Which pressure gives Nb4VSe8 (P6_3/mmc) the wanted lattice parameter c

The lattice parameter c of Nb4VSe8 (P6_3/mmc) should come to 12.70 Å, within 0.03 Å. The question is which pressure achieves this, and PET-OMat-S calculations in UPET 0.3.1 settle it. Runs were possible at a fixed set of values, namely 0, 2, 4 and 8 GPa.

We start at 0 GPa. The result is 12.87 Å.
So far the value is too high. Physics tells us that pressure usually shortens the lattice parameters. That points the search toward 2 GPa. The run there gives 12.72 Å.
This meets the target closely enough, and the search ends.